## Identifying a crystal with a given minimum direct gap among crystals that contain germanium

Using rev-vdW-DF2 in Quantum ESPRESSO 7.5, we calculate the minimum direct gap of 14 crystals that contain germanium one by one until a value of 5.61 eV, within 0.20 eV, is found. Earlier calculations provide the volume per atom for every candidate. These values are collected below.

| candidate | structure | volume per atom (Å³) |
|---|---|---|
| Ge7SnSe8 | Cm | 24.06 |
| GaGe2BiS5 | P3m1 | 21.22 |
| GeBi4Te6S | P-3m1 | 32.34 |
| Ge4TeSeS2 | Cm | 23.57 |
| GePb5O8 | P-1 | 16.41 |
| SrGeS2 | Pmc2_1 | 23.15 |
| Ge3SnI8 | P-6m2 | 39.48 |
| GeSb2Te3S | R3m | 28.85 |
| GeBr4 | P-43m | 35.64 |
| GeH4 | P2_12_12_1 | 13.64 |
| GeF2 | P2_12_12_1 | 15.78 |
| GeBi2Sb2S7 | P3m1 | 24.30 |
| ZnGeSeS | P-6m2 | 26.56 |
| Ge2Bi2Te5 | R3m | 31.83 |

Earlier results for crystals that contain germanium show that those with a larger volume per atom mostly have a smaller minimum direct gap. This tendency guides the choice among the candidates. We start with SrGeS2, which gives 1.01 eV. This is too low, so a crystal with a smaller volume per atom comes next: GeH4, whose volume per atom is 13.64 Å³. It gives 5.57 eV. The search thus ends with this crystal, which meets the target within the tolerance.